Matching a target effective hole mass across crystals that contain tantalum

This page follows a search among 12 crystals that contain tantalum for an effective hole mass of 1.196 mₑ, within 0.050 mₑ. Each candidate gets its own LAK calculation in VASP. A relaxation with r2SCAN provides the crystal structures for these calculations.

Earlier calculations give the band gap for every candidate, as the following table shows.

```json
[
  {"candidate": "LaTaPb2O6 (C2/m)", "band gap (eV)": 2.475},
  {"candidate": "Ta3SbN4O4 (Cm)", "band gap (eV)": 2.873},
  {"candidate": "LaLuTaNbO8 (P2)", "band gap (eV)": 4.090},
  {"candidate": "ScTaO4 (I4_1md)", "band gap (eV)": 3.882},
  {"candidate": "Lu2TaNbO8 (P2)", "band gap (eV)": 4.110},
  {"candidate": "YScTaNbO8 (P2)", "band gap (eV)": 4.269},
  {"candidate": "CaLi2Ta2O7 (I4/mmm)", "band gap (eV)": 2.895},
  {"candidate": "La2TaNbO8 (P2)", "band gap (eV)": 4.067},
  {"candidate": "LuTaO4 (P2/c)", "band gap (eV)": 4.768},
  {"candidate": "LuYTaNbO8 (P2)", "band gap (eV)": 4.118},
  {"candidate": "YTaNi2Sn2 (R3m)", "band gap (eV)": 0.492},
  {"candidate": "SrLi2Ta2O7 (I4/mmm)", "band gap (eV)": 2.922}
]
```

The choice of candidates follows earlier results for crystals that contain tantalum, in which those with a larger band gap mostly show a larger effective hole mass.

We begin with YScTaNbO8 and obtain an effective hole mass of 2.070 mₑ.

The result is too high. Next comes LaTaPb2O6, whose band gap is smaller at 2.475 eV, and it yields 0.915 mₑ.

From the last two points, a straight line gave about 2.911 eV for the band gap at the target. SrLi2Ta2O7, with 2.922 eV, was nearest among those left and gave 1.545 mₑ.

A straight line through the last two results puts the target at a band gap of about 2.674 eV. Of the crystals left, Ta3SbN4O4 comes nearest, with 2.873 eV. It gives 1.209 mₑ.

The search therefore ends with this crystal as the one we are looking for.